At which biaxial strain in the (010) plane does the volume per atom of FeSb2 (Pnnm) reach 19.59 Å³, within 0.04 Å³? This is answered with MACE-MPA-0 calculations in MACE. The available settings are limited to -2.25, -1.5, -0.75 and 0 %.

First run, at 0 %: 20.18 Å³.

The result so far is too high, and stretching a crystal usually gives it more volume. This points to −1.5 %, which gives 19.72 Å³.

The last two runs, joined by a straight line, put the target near −1.92 %. The run at −2.25 %, the closest setting available, gives 19.50 Å³.

Result: no suitable setting. The target, 19.59 Å³, is bracketed by −2.25 % and −1.5 %, which are adjacent among the available settings. Neither is within tolerance. The nearest value, 19.50 Å³, comes from −2.25 %. Interpolating linearly gives about −1.94 %.